This search looks for the pressure that gives WMo2O9 (P-3m1) a density of 5.335 g/cm³ ± 0.008 g/cm³. The runs are made with PBEsol in the unnamed code. The available settings are limited to 0, 2.5, 5 and 7.5 GPa.

The search starts at 0 GPa. The result is 5.276 g/cm³.

So far the value is too low. It is known that pressure raises the density. This points to 5 GPa as the next setting. The result is 5.386 g/cm³.

A straight line through the last two runs reaches the target near 2.7 GPa. The nearest available setting is 2.5 GPa, which gives 5.332 g/cm³.

This meets the target of 5.335 g/cm³. The search took three runs.